**Finding the biaxial strain in the (0001) plane that gives Na3Sb (P6_3/mmc) a chosen mean nearest-neighbour distance**

At which biaxial strain in the (0001) plane does the mean nearest-neighbour distance of Na3Sb (P6_3/mmc) reach 3.123 Å, to within 0.002 Å? Calculations with PET-OMAD-S in UPET answer the question. The available runs cover -1.5, -0.75, 0, +0.75 and +1.5 % and nothing in between.

The first run, at 0 %, gives 3.106 Å. It is known that stretching a crystal usually moves its atoms apart. With the current value too low, the search moves to +0.75 % and obtains 3.114 Å. The last two results, joined by a straight line, suggest about +1.59 %. At +1.5 %, the nearest setting on offer, the value is 3.122 Å. With the target reached within the tolerance, no further runs are needed. In total the search took three runs.